## Screening crystals that contain antimony for a target minimum direct gap

Which of 12 crystals that contain antimony has a minimum direct gap of 1.033 eV, to within 0.070 eV? To answer this, candidates are calculated one after another with r2SCAN+rVV10 in VASP. All structures were first relaxed using PBEsol, and the present calculations were performed on these relaxed structures. As a basis for the selection, the table lists the previously known mean atomic mass of each candidate.

```
candidate         structure  mean atomic mass (u)
Ca2SbCl                P3m1                 59.34
Al5Ga2InSb2As6           Pm                 67.64
Al4Sb3As              P-43m                 68.52
AlGaSbN3                 Cc                 43.41
AlSb            zinc blende                 74.37
Ga3Sb2P               I-4m2                 80.61
NaSb                 P2_1/c                 72.38
GaAlSb2                P3m1                 85.06
KCdSb                P6_3mc                 91.09
In5SbAs2P2            I-4m2                 90.77
Al3Ga2InSb6              Cm                 88.81
Al3SbAs2               Imm2                 58.76
```

For crystals that contain antimony, earlier results indicate that the minimum direct gap is mostly smaller where the mean atomic mass is higher. This trend is used to choose the next candidate.

The first candidate is GaAlSb2, with a calculated minimum direct gap of 0.500 eV.

Since the result is too low, the search moves to a lower mean atomic mass. The candidate NaSb, whose mean atomic mass is 72.38 u, gives 0.893 eV.

According to a linear estimate based on the last two results, the target corresponds to a mean atomic mass of about 67.86 u. Al5Ga2InSb2As6, at 67.64 u, is the closest candidate remaining and gives 1.047 eV.

Accordingly, this is the crystal sought, and the search is concluded.